Target: a shear modulus of 30 GPa, give or take 1 GPa. Candidates: 11 crystals of space group Cm. Method: SevenNet-l3i5+D3(BJ) in SevenNet, one crystal per run.

For every candidate, the mean nearest-neighbour distance is available from earlier calculations. They are listed below.

| candidate | mean nearest-neighbour distance (Å) |
|---|---|
| WMo2Se3S3 | 2.45 |
| Ga6SeS5 | 2.35 |
| Al3Ga5As4P4 | 2.38 |
| Ta3Nb3Br16 | 2.62 |
| Al3InO6 | 1.83 |
| Ga7InSe8 | 2.47 |
| ZrHf3N4Cl4 | 2.32 |
| Sb6Te6Se2S | 2.92 |
| HfTi2Pb3O9 | 2.03 |
| AlGa2As3N6 | 1.88 |
| AlIn3Sb4 | 2.74 |

For crystals of space group Cm, earlier results point one way: a larger mean nearest-neighbour distance mostly comes with a lower shear modulus. The choice of candidate follows this. Al3InO6 first. Its shear modulus is 74 GPa. Above target. Next is Ta3Nb3Br16, with a larger mean nearest-neighbour distance of 2.62 Å. Result: 16 GPa. Linear estimate from the last two results: a mean nearest-neighbour distance of about 2.43 Å. The closest remaining candidate is WMo2Se3S3 (2.45 Å). Result: 30 GPa. This crystal meets the condition, and the search ends here.